**Finding the strain along [110] under uniaxial stress at which MgSiP2 (I-42d) reaches a target band gap**

The band gap of MgSiP2 (I-42d) is to be brought to 1.30 eV, within 0.01 eV, by choosing the strain along [110] under uniaxial stress. The calculations use GPAW with local orbitals with LDA. The structures entering these calculations are those obtained earlier by relaxation with HSE06. Calculations can be done at -4.5, -3, -1.5 and 0 % and at no other setting.

The search begins at 0 %, with a result of 1.26 eV. A value that is too low at the outermost setting leaves a single direction open. The search therefore continues with -3 % and obtains 1.37 eV. The last two runs, joined by a straight line, point to about -1.1 %. At -1.5 %, the nearest setting available, the result is 1.32 eV. The search ends without a setting within the tolerance. Between -1.5 % and 0 %, which are adjacent, the result crosses 1.30 eV, and -1.5 % comes closest with 1.32 eV. Interpolating linearly between them gives roughly -1.0 %.